# Biaxial strain in the (10-10) plane and the volume per atom of Ti2O3 (R-3c)

For Ti2O3 (R-3c), which biaxial strain in the (10-10) plane gives a volume per atom of 10.140 Å³, within 0.008 Å³? Each run is a PBEsol calculation in Quantum ESPRESSO. The calculations can be done at -0.5, 0, +0.5 and +1 % and at no other setting.

First run: 0 %, giving 10.193 Å³.

Because stretching a crystal usually gives it more volume and the current value is too high, the next setting to try is −0.5 %. This yields 10.141 Å³.

The tolerance is met. The search stops here.